### Finding a crystal with a chosen volume per atom among crystals that contain europium

Here we search 12 crystals that contain europium for a volume per atom of 15.46 Å³ within 0.70 Å³. We run PBE+U calculations in VASP, one candidate after the other.

The mean atomic mass of all candidates is known beforehand and is given in the table.

| candidate | mean atomic mass (u) |
|---|---|
| Eu7Tl3C2 (Cmmm) | 141.74 |
| Eu2Mn3Cu9P7 (Pm) | 59.88 |
| EuCu2GeS4 (P3_121) | 59.99 |
| Eu2PbBi2 (Ibam) | 185.82 |
| Eu2Co3Ge5 (Ibam) | 84.39 |
| Eu10Au3Ru (P6_3/mmc) | 157.97 |
| EuTmHg2Sn (P4_2/mnm) | 168.16 |
| EuGa2Se4 (Cccm) | 86.76 |
| Eu3CoSi2Ge (C2/m) | 91.94 |
| SrEu2Cd8Sn3 (Pnnm) | 117.64 |
| Eu4Cu4Pd8C (P4/mmm) | 101.49 |
| EuCu3Si7 (R-3c) | 49.02 |

We can use what is known about crystals that contain europium. In earlier results, those with a higher mean atomic mass mostly had a larger volume per atom, and we choose the next candidate accordingly. The search starts at EuGa2Se4, and the volume per atom we obtain is 27.63 Å³. The result is above the target, so the next candidate should have a lower mean atomic mass. We take EuCu3Si7, whose mean atomic mass is 49.02 u, and get 15.79 Å³. This crystal is the one we were looking for, since its result lies within the tolerance of the target.